The question was at which biaxial strain in the (100) plane the density of Zn2BrN (Pnma) reached 5.31 g/cm³, within 0.01 g/cm³. It was answered with MACE-MPA-0+D3(BJ) calculations in MACE 0.3.16. Runs were available for -2.4, -1.2, 0, +1.2 and +2.4 %, and only for these.

At 0 %, the starting point, the result was 5.16 g/cm³.

It is known that stretching a crystal usually lowers its density. With the value too low, -1.2 % was chosen next and gave 5.24 g/cm³.

A straight line through the last two runs reached the target at about -2.2 %. The nearest available setting was -2.4 %, which gave 5.31 g/cm³.

This was within the tolerance, and the search ended after three runs.